### Crystals of space group Pc with a prescribed minimum direct gap

Calculations with HSE06@PBE in GPAW 26.7.0, one candidate at a time, are to find which of 15 crystals of space group Pc has a minimum direct gap of 3.85 eV within 0.20 eV. Before these calculations, the structures were relaxed with PBE. Each candidate's mean atomic mass, known beforehand, is given below.

<table>
<tr><th>candidate</th><th>mean atomic mass (u)</th></tr>
<tr><td>ZrHfSe4</td><td>97.6</td></tr>
<tr><td>NaLiAl2O4</td><td>18.5</td></tr>
<tr><td>WSnO5</td><td>54.6</td></tr>
<tr><td>ZrHfS4</td><td>66.3</td></tr>
<tr><td>MgZnSi2N4</td><td>25.2</td></tr>
<tr><td>Zn2SiSnN4</td><td>41.7</td></tr>
<tr><td>ZrSnO4</td><td>45.7</td></tr>
<tr><td>SiGeO4</td><td>27.5</td></tr>
<tr><td>TaAsP4O10</td><td>33.7</td></tr>
<tr><td>Mg2GeSnN4</td><td>37.0</td></tr>
<tr><td>Mg2SiGeN4</td><td>25.7</td></tr>
<tr><td>CsRbI8</td><td>123.4</td></tr>
<tr><td>TaAlO4</td><td>45.3</td></tr>
<tr><td>Cd2SiSnN4</td><td>53.5</td></tr>
<tr><td>TaSbP4O10</td><td>36.7</td></tr>
</table>

The choice is guided by earlier results for crystals of space group Pc, in which the minimum direct gap is mostly smaller where the mean atomic mass is higher.

For ZrHfS4, the first candidate, the minimum direct gap comes out as 2.37 eV. Since the result is too low, Mg2GeSnN4 is taken next, with its lower mean atomic mass of 37.0 u. It gives 2.81 eV. The result is too low, which points to a lower mean atomic mass. The next candidate is therefore NaLiAl2O4, with a mean atomic mass of 18.5 u, and it gives 6.05 eV. A straight line through the two latest results suggests a mean atomic mass near 31.1 u. The remaining crystal closest to it is TaAsP4O10 (33.7 u), with a result of 3.23 eV. Drawn through the last two results, a straight line meets the target at a mean atomic mass of about 30.4 u. Nearest among those left is SiGeO4, at 27.5 u. It yields 5.98 eV. No untried candidate has a mean atomic mass between 27.5 u and 33.7 u, the interval indicated by the results and by the rule guiding the search. The search therefore stops, with the 3.23 eV of TaAsP4O10 as the nearest result.